### Al2NiCu (P4/mmm): finding the strain along [001] under uniaxial stress that gives the wanted maximum zone-centre phonon frequency without LO shift

At which strain along [001] under uniaxial stress does the maximum zone-centre phonon frequency without LO shift of Al2NiCu (P4/mmm) come to 330.7 cm⁻¹, within 1.0 cm⁻¹? We run PET-OMat-S calculations in UPET to find out. At present the workflow accepts just the settings 0, +1, +2 and +3 %.

The first result is 327.7 cm⁻¹, at +3 %. Because the first run starts at the end of the available range and falls short of the target, the search continues only on the remaining side. Setting +1 % follows and yields 339.6 cm⁻¹. The results at +1 % and +3 % bracket the target. We therefore try +2 %, between the two, and get 333.5 cm⁻¹. Neither +2 % nor +3 % reaches the tolerance, although 330.7 cm⁻¹ lies between their results. The search therefore stops with +2 % as the nearest setting, giving 333.5 cm⁻¹, and estimates by a straight line that the target falls at about +2.5 %.

We list the runs from this report in the table below, keeping the order in which they were made.

| strain (%) | max. phonon at Γ, no LO shift (cm⁻¹) |
|---|---|
| 3 | 327.7 |
| 1 | 339.6 |
| 2 | 333.5 |